### Setting the volume per atom of ZnH6C2 (P2_1/c) by adjusting the biaxial strain in the (001) plane

At what biaxial strain in the (001) plane does ZnH6C2 (P2_1/c) get a volume per atom of 9.362 Å³, within 0.020 Å³? Calculations with r2SCAN+D3(BJ) in the unnamed code answer that. Settings other than -2, -1, 0, +1 and +2 % could not be run, so only those values are covered.

First try: -2 %, which gives 9.081 Å³. So far the result is too low, and stretching a crystal usually gives it more volume. That points to -1 %, and running it gave 9.167 Å³. Based on a straight line through the previous two runs, about +1.3 % should do it. Running at +1 %, the nearest option, gives 9.352 Å³. With that, the target is met within tolerance and no further runs are needed.